Finding a suitable longitudinal speed of sound among crystals of space group P-3m1

The aim is to find, among 14 crystals of space group P-3m1, a crystal whose longitudinal speed of sound is 2.962 km/s to within 0.200 km/s. Candidates were calculated one after another using PET-OMAD-S in UPET 0.3.1.

The mean nearest-neighbour distance of each candidate is known from earlier calculations and is listed in the table below.

```
candidate  mean nearest-neighbour distance (Å)
Hf2MoN3                                  2.196
SrAl2H2                                  1.912
Y3Zn2Ag                                  3.043
ZrNbN2                                   2.223
AlAg                                     2.739
KAu3Se2                                  2.640
W2MoO9                                   1.899
BaSr2Hg3                                 3.387
V2C                                      2.006
TaMoC2                                   2.215
TaNb2P3                                  2.494
AlIn2Ni3                                 2.567
V4AsPC2                                  2.150
SrGa2H2                                  1.867
```

Within crystals of space group P-3m1, the mean nearest-neighbour distance and the longitudinal speed of sound have mostly moved in opposite directions in earlier results, those with a larger mean nearest-neighbour distance having a lower longitudinal speed of sound. The next candidate is chosen accordingly. For KAu3Se2, the first candidate, the calculated longitudinal speed of sound is 1.714 km/s. The value lies below the target. ZrNbN2, whose mean nearest-neighbour distance is smaller at 2.223 Å, is therefore calculated next and gives 7.444 km/s. Linear estimate from the last two results: a mean nearest-neighbour distance of about 2.549 Å. The closest remaining candidate is AlIn2Ni3, at 2.567 Å. It gives 4.679 km/s. With three runs completed, the search is closed without a result. The wanted crystal is expected to have a mean nearest-neighbour distance somewhere between 2.567 Å and 2.640 Å, according to the results and the rule followed throughout, and no untried candidate meets this condition. The closest value was 1.714 km/s, found for KAu3Se2.